Worked solution: matching the maximum zone-centre phonon frequency without LO shift of CdS (rock salt) by choice of biaxial strain in the (001) plane

Question: for which biaxial strain in the (001) plane is the maximum zone-centre phonon frequency without LO shift of CdS (rock salt) equal to 178 cm⁻¹, within 4 cm⁻¹? I settle it with calculations at the MACE-MPA-0 level in MACE 0.3.16. I can only carry out calculations at 0, +1.5, +3 and +4.5 % and at no other setting.

I start at 0 %, which gives 123 cm⁻¹.

Starting from the extreme setting gave a value that is too low, so I move inward to +3 %. The result is 178 cm⁻¹.

This satisfies the tolerance, so no further run is needed.